A search among crystals of space group Fm-3m for a chosen electronic permittivity

The question was which of 12 crystals of space group Fm-3m had an electronic permittivity of 4.9, within 0.2. The electronic permittivity was calculated with PBEsol in the unnamed plane-wave code, one candidate at a time. Previous calculations supplied the minimum direct gap of all candidates, which are set out in the following table.

```
candidate,minimum direct gap (eV)
CaZrF6,7.010
Ba2TiSiO6,2.365
LiRePb2O6,1.508
CaHfF6,7.537
Ba2CaTeO6,3.389
Sr2HfSnO6,4.011
CaTiF6,4.888
Ca2TiSnO6,3.237
TiSnPb2O6,2.575
Ba2TaAlO6,3.653
Ba2YSbO6,3.961
Tl2SiF6,4.785
```

Earlier results for crystals of space group Fm-3m had shown that those with a larger minimum direct gap mostly had a lower electronic permittivity, and this guided the choice. A first calculation, for TiSnPb2O6, gave an electronic permittivity of 7.2. The result exceeded the target, and a candidate with a larger minimum direct gap was chosen, Tl2SiF6 at 4.785 eV. This gave 2.7. A straight line through the last two results put the target at a minimum direct gap of about 3.705 eV. Of the candidates left, Ba2TaAlO6 came nearest, at 3.653 eV, and it gave 4.7. It was thus the crystal that had been looked for, with a result matching the target of 4.9.